Which of 11 crystals that contain niobium has a volume per atom of 15.66 Å³, within 0.30 Å³? The volume per atom is calculated with PBE in VASP 6.6.1, one candidate at a time.

Known mean atomic masses of the candidates:

```
candidate            mean atomic mass (u)
Ta2Nb2TeC2S (Pmm2)                     91
ZrNbNi2Ge2 (Pm)                        74
Ti2NbCN2 (P3m1)                        38
TiNb2N3 (I4/mmm)                       46
Ti3NbN4 (P4/mmm)                       37
Mg7Nb4V2 (R-3m)                        50
Hf2TaNbV8 (R3m)                        87
TiNb2Al8 (C2/m)                        41
Ti3NbN4 (Pm-3m)                        37
Nb2CrPt9 (P6_3/mmc)                   166
Nb3Ag (Cu3Au type)                     97
```

The choice draws on earlier results for crystals that contain niobium: there, a higher mean atomic mass usually comes with a larger volume per atom. The first candidate is Ti2NbCN2, with a volume per atom of 10.19 Å³. Below the target. Next is Nb3Ag, whose mean atomic mass is higher at 97 u, giving 18.09 Å³. A linear estimate gives a mean atomic mass of about 79 u for the target. Among those left, ZrNbNi2Ge2 with 74 u is closest, and its value is 15.13 Å³. The last two results, joined by a straight line, place the target at a mean atomic mass of about 78 u. Hf2TaNbV8, at 87 u, is nearest and gives 15.75 Å³. This is the crystal the search was looking for.